Here we search for the biaxial strain in the (010) plane that brings the mean nearest-neighbour distance of ZrTi9Ge6 (Amm2) to 2.621 Å, to within 0.002 Å. Each trial is a calculation with PBE in CP2K. Only -1.6, -0.8, 0, +0.8 and +1.6 % are available as settings for the runs, and any answer must be chosen from among them.

Our first calculation, at -1.6 %, yields 2.588 Å.

Since the result so far is too low and since stretching a crystal usually moves its atoms apart, the sensible next step is -0.8 %. Running it gives 2.599 Å.

A linear estimate from the last two runs points to roughly +0.80 %. The nearest setting we can use is +0.8 %, which gives 2.620 Å.

The result lies within the tolerance, which means the search is finished. Reaching 2.621 Å took three runs.